The aim here is to find the pressure at which Sc2SeS2 (I-4m2) has a lattice parameter c of 16.021 Å, give or take 0.010 Å, using calculations with WC in SIESTA. Any answer has to come from a short list, since runs are available at 0, 1.5, 3 and 6 GPa and nowhere in between.

Starting at 0 GPa, we obtain 16.069 Å.

So far the value is too high. Since pressure usually shortens the lattice parameters, the next setting to try is 1.5 GPa, which gives 16.017 Å.

That lies within the tolerance, and no further runs are needed.